Finding the number of layers that gives WMoSe3S (Pmn2_1) the wanted minimum direct gap

This search concerns WMoSe3S (Pmn2_1). We want the number of layers at which its minimum direct gap is 1.3 eV, within 0.1 eV. All runs use PBE+D3(BJ) in the unnamed plane-wave code. You can run the calculation at 1, 2, 3 and 4 layers, but at no other setting.

We start at 1 layer. The result is 1.5 eV. Our first run took an end setting. The value came out too high. So we can only move in one direction. We try 2 layers and get 1.2 eV. The result is within the tolerance. The search is done.